### Searching crystals of space group P-43m that contain antimony for a chosen elastic constant C11

Here are 8 crystals of space group P-43m that contain antimony. We want one whose elastic constant C11 comes to 70 GPa, within 1 GPa. Candidates are calculated one after another with LDA in CP2K.

Previous work has computed the formation energy for each candidate. The table collects these values.

```
candidate  formation energy (eV/atom)
Al4SbAs3                       −0.397
Ga4Sb3P                        −0.175
In4SbP3                        −0.152
GaIn3Sb4                       −0.110
Ga4SbAs3                       −0.259
In4SbAs3                       −0.168
Al3GaSb4                       −0.183
In4Sb3P                        −0.108
```

The choice of candidates draws on a trend seen in crystals of space group P-43m that contain antimony. There, a higher formation energy mostly goes with a lower elastic constant C11. The search opens with In4SbAs3. Its elastic constant C11 is 78 GPa. This is above the target. A candidate with a higher formation energy should help, and GaIn3Sb4 has one, at −0.110 eV/atom. Its result is 70 GPa. That result is close enough to the target of 70 GPa. The search ends with this crystal.